# Screening crystals of four elements for a target minimum direct gap

Which of 11 crystals of four elements has a minimum direct gap of 2.49 eV, within 0.10 eV? We calculate the minimum direct gap with r2SCAN in the unnamed plane-wave code, one candidate at a time. The table below gives the volume per atom for each candidate, taken from earlier calculations.

```
candidate           volume per atom (Å³)
Sr2TaBiO6 (Pmm2)                    16.8
Cs3La3Si2Br4 (Cc)                   41.3
YSc2AlN4 (R3m)                      11.4
BaSrZr2O6 (Amm2)                    14.6
MgGaInO4 (Imma)                     11.6
BeAl2SiP4 (I-42m)                   18.6
SrHf2SnO6 (Amm2)                    14.2
Al4As2PN (R3m)                      18.9
Ba2InSbO6 (P4/mmm)                  14.5
Li2YInO4 (I-4m2)                    11.7
Al6Sb2AsP3 (P3m1)                   23.7
```

We can use a trend from earlier results for crystals of four elements: those with a larger volume per atom mostly show a smaller minimum direct gap.

Al6Sb2AsP3 is the first candidate. Its result is 1.03 eV. The value is too low. SrHf2SnO6, whose volume per atom is smaller at 14.2 Å³, comes next and gives 3.83 eV. From a straight line through the two most recent results, the target corresponds to a volume per atom of about 18.7 Å³. The closest remaining crystal is BeAl2SiP4 (18.6 Å³), with a result of 1.63 eV. A linear estimate from the last two results places the target near a volume per atom of 16.9 Å³. The nearest remaining candidate is Sr2TaBiO6 (16.8 Å³), which yields 2.53 eV. The result is within the tolerance, so this is the crystal we were looking for.